Targeting a prescribed transverse strain of Sr2NbAlO6 (P4/mmm) via the strain along [001] under uniaxial stress

For Sr2NbAlO6 (P4/mmm), the strain along [001] under uniaxial stress required for a transverse strain of -0.246 % within 0.050 % is located by successive r2SCAN runs in VASP. Calculations are available only at the following settings: -2, -1, +1 and +2 %.

Starting at -1 %, the calculation returns 0.229 %. The result so far is too high. Given that a crystal that is stretched in one direction usually shrinks across it, +2 % is chosen next and yields -0.440 %.

Taking the last two results as linear gives about +1.1 % for the target. The nearest available setting is +1 %, with -0.224 %. This lies within the tolerance, and the search ends.

The complete run sequence, in order of execution, is given below.

| strain (%) | transverse strain (%) |
|---|---|
| -1 | 0.229 |
| 2 | -0.440 |
| 1 | -0.224 |